Locating the target band gap in a screen of crystals that contain oxygen

This report tracks a search among 14 crystals that contain oxygen for a band gap of 5.9 eV within 0.2 eV, using PBEsol+D3(BJ) in GPAW, one candidate per run. Structures come from an earlier relaxation with r2SCAN+D3(BJ). Known mean atomic masses of the candidates:

| candidate | mean atomic mass (u) |
|---|---|
| Ga2Ge4O11 (P-1) | 36 |
| In2CdSnO6 (P-3m1) | 56 |
| MgSn5O6 (P4mm) | 59 |
| CdSn5O6 (Pm) | 67 |
| Te2H3C4NO (P-1) | 31 |
| CuGeO3 (Pmma) | 37 |
| As2PH5O10 (P-1) | 19 |
| In2Ge4O11 (P-1) | 41 |
| H2SeO3 (P1) | 21 |
| P3H5O10 (P-1) | 14 |
| AuO2F6 (P-1) | 38 |
| ZnCd2SnO4 (Pm) | 59 |
| Al2Ge4O11 (P-1) | 31 |
| CuSnH12N2O6 (P-1) | 14 |

For crystals that contain oxygen, earlier results link a higher mean atomic mass mostly to a smaller band gap. The next candidate is chosen accordingly. The first calculation, for Ga2Ge4O11, gives 2.0 eV. Too low. We move to a lower mean atomic mass and take P3H5O10 (14 u), which gives 5.8 eV. That matches the target of 5.9 eV, so this crystal is the one sought. The search ends after two runs.